A prescribed in-plane stress for Mg2Zn3Hg3S8 (P3m1) and the biaxial strain in the (0001) plane required to reach it

The following question is considered: at which biaxial strain in the (0001) plane is an in-plane stress of −0.92 GPa obtained for Mg2Zn3Hg3S8 (P3m1), within 0.20 GPa? It is answered by calculations with PBE in VASP 6.6.1. The settings open to calculation are restricted to -2, -1, +1 and +2 %.

The starting point is −2 %, for which −2.00 GPa is found.

Because the current result is too low and more stretching needs more tensile stress, the search proceeds to +1 %. The value found there is 0.93 GPa.

A straight line through the last two runs reaches the target at about −0.9 %. The nearest available setting is −1 %, which gives −0.98 GPa.

The tolerance is thereby met, and no further runs are needed.